The study seeks the pressure at which ZrTiSiGe (Pm) has a lattice parameter b of 3.734 Å, within 0.003 Å. We run PBEsol in the unnamed plane-wave code to find it. Runs are available at 0, 4, 8 and 12 GPa and at no other setting.

We start at 4 GPa and obtain 3.752 Å.

The value so far is too high. Since pressure usually shortens the lattice parameters, the search moves to 12 GPa, which gives 3.716 Å.

A straight line through the last two runs reaches the target at about 8.0 GPa. The nearest available setting, 8 GPa, gives 3.735 Å.

The result lies within the tolerance, which ends the search after three runs.